Search among crystals that contain aluminium for a crystal with a set mean nearest-neighbour distance

The question addressed is which of 12 crystals that contain aluminium has a mean nearest-neighbour distance of 2.6883 Å, within 0.0300 Å. The mean nearest-neighbour distance is calculated one candidate at a time with PBEsol in the unnamed code. For all candidates, the mean atomic mass is known in advance. The values are given in the following table.

```
candidate           mean atomic mass (u)
NbAlMo2 (P4/mmm)                    77.9
ScAlGa (Imma)                       47.2
Lu2AlGaO6 (Cm)                      54.3
Ta2Al3 (P4/m)                       88.6
Y2Al5GaN8 (P4/mmm)                  30.9
V2Zn5Al (C222)                      57.0
Al4As3P (Pm)                        45.5
SrTiAl2O6 (P4/mmm)                  28.5
Al2TeSeS (Cc)                       58.5
Ti2AlRu (P3m1)                      55.9
ScAlO3 (Cm)                         24.0
Al2GaInN4 (Aem2)                    36.8
```

In choosing candidates, use is made of earlier results for crystals that contain aluminium, in which a larger mean nearest-neighbour distance was mostly found where the mean atomic mass was higher.

A first calculation was made for Y2Al5GaN8, giving 2.0286 Å. The value is too low. The search moves to a higher mean atomic mass. For Al2TeSeS, with 58.5 u, the result is 2.3720 Å. From a straight line through the last two points, the target is expected at a mean atomic mass of about 83.9 u. The run was made for Ta2Al3, whose mean atomic mass of 88.6 u is closest, giving 2.6966 Å. A value of 2.6966 Å, obtained for Ta2Al3, meets the target of 2.6883 Å, so no further candidates were calculated after three runs.